## Which of the sheets that contain tellurium has the interlayer binding energy I need

Among 11 sheets that contain tellurium, I wanted one with an interlayer binding energy of 0.2175 J/m², to within 0.0060 J/m². The interlayer binding energy was calculated with LDA in CP2K for one candidate at a time. The table below gives the layer spacing of each candidate, taken from earlier calculations.

| candidate | form | layer spacing (Å) |
|---|---|---|
| TiTe2 | turned 180°, Te over a deeper Te | 6.68 |
| MoTeSe | turned 180°, Te over a hollow | 6.79 |
| VTe2 | turned 180°, Te over Te | 7.43 |
| MoTe2 | parallel, Te over Te | 7.75 |
| Sc2GeTe2Se2 | turned 180°, Se over Te | 14.13 |
| InTe | turned 180°, Te over Te | 9.62 |
| Bi2Te3 | parallel, Te over Bi | 10.48 |
| GaInTe2 | turned 180°, Te over In | 8.57 |
| BiSbTeSe2 | parallel, Se over Se | 10.60 |
| TiTeSe | parallel, Se over Se | 6.27 |
| GeBi2Te4 | turned 180°, Te over Te | 14.95 |

In earlier results for sheets that contain tellurium, the interlayer binding energy is mostly lower when the layer spacing is larger. This trend guides the choice.

1. For GeBi2Te4, the first one I calculated, the interlayer binding energy is 0.1032 J/m².
2. Since the result is below the target, I picked Bi2Te3, with a smaller layer spacing of 10.48 Å. Its result is 0.2198 J/m².

This crystal is the match, and the search is finished after two runs.